Here is our question. Which of 11 crystals that contain vanadium has a bulk modulus of 238 GPa, within 4 GPa? We calculate the bulk modulus for one candidate at a time, using PET-OMAD-S in UPET.

We already know the formation energy for every candidate from earlier calculations. Here they are.

| candidate | formation energy (eV/atom) |
|---|---|
| NbVMo2 (P2/m) | −0.063 |
| HfVB4 (Immm) | −0.859 |
| V2Ru3Ge2 (R3m) | −0.347 |
| ZrHfV2Re2 (Pmma) | −0.328 |
| YVAl6 (Cmcm) | −0.200 |
| V10SiPbB4 (I422) | −0.483 |
| NbV2WGe8 (Pmmm) | −0.201 |
| Ti8V2C3N3 (P3m1) | −1.064 |
| TiVMoC2 (R3m) | −0.549 |
| V4AsPC2 (P-6m2) | −0.717 |
| Ta2Nb2VN5 (P-6m2) | −1.334 |

We can use earlier results for crystals that contain vanadium. In these, a higher formation energy usually comes with a lower bulk modulus. So the formation energy helps us choose. The search starts at V4AsPC2. There the bulk modulus is 210 GPa. The target is higher than this. We move to a crystal with a lower formation energy. That is HfVB4, at −0.859 eV/atom. The result is 238 GPa. Here we have found the crystal we were looking for. No more candidates need checking.